Here we search 14 crystals that contain arsenic for a formation energy of -0.597 eV/atom within 0.020 eV/atom. We run PBE calculations in VASP, one candidate after the other. The following table gives the volume per atom for each candidate, as obtained in earlier calculations.

<table>
<tr><th>candidate</th><th>volume per atom (Å³)</th></tr>
<tr><td>Na2AsH2I (Pm)</td><td>21.5</td></tr>
<tr><td>In6SbAsP4 (Cm)</td><td>28.5</td></tr>
<tr><td>Co2Ni2As3P (Pmm2)</td><td>13.7</td></tr>
<tr><td>Al5GaSb2As4 (P1)</td><td>25.7</td></tr>
<tr><td>AlGa2Sb2As (Imm2)</td><td>27.8</td></tr>
<tr><td>Ca2Mn6AsP4 (I4mm)</td><td>15.0</td></tr>
<tr><td>AlGaIn2Sb2As2 (P1)</td><td>29.7</td></tr>
<tr><td>Ca5Fe2As6 (Pbam)</td><td>23.7</td></tr>
<tr><td>AlGa2As3 (Imm2)</td><td>23.7</td></tr>
<tr><td>Ni8BiSbAs6 (Fmm2)</td><td>15.6</td></tr>
<tr><td>In8As3P5 (Pm)</td><td>27.6</td></tr>
<tr><td>HgAs2O6 (P-31m)</td><td>12.1</td></tr>
<tr><td>AlIn4Sb4As (R3m)</td><td>33.8</td></tr>
<tr><td>Fe3Co3AsP2 (Pm)</td><td>11.4</td></tr>
</table>

Earlier results for crystals that contain arsenic suggest a trend: a larger volume per atom usually comes with a higher formation energy. The choice of candidates follows this trend.

Our first calculation is for AlIn4Sb4As, with a result of -0.137 eV/atom.

The result is above the target, so the next candidate should have a smaller volume per atom. We take Na2AsH2I, whose volume per atom is 21.5 Å³, and get -0.437 eV/atom.

The linear estimate gives a volume per atom of about 14.9 Å³. The nearest candidate left is Ca2Mn6AsP4, whose volume per atom is 15.0 Å³, and its result is -0.593 eV/atom.

So this crystal fits the target within the tolerance, and we stop here.